### Tuning the mean nearest-neighbour distance of MgZn4O5 (R3m) through the pressure

Calculations with rigid-ion Morse in LAMMPS 22 Jul 2025 are used to find the pressure at which the mean nearest-neighbour distance of MgZn4O5 (R3m) comes to 1.925 Å, within 0.003 Å. The available runs cover 0, 5, 10 and 20 GPa and nothing in between.

The first run, at 0 GPa, gives 1.964 Å. The value so far is too high. Since pressure usually brings the atoms closer together, the next setting to try is 5 GPa, which gives 1.944 Å. A linear estimate from the last two results points to about 9.7 GPa. We run the nearest available setting, 10 GPa, and get 1.927 Å. This result falls inside the tolerance, and the search stops here.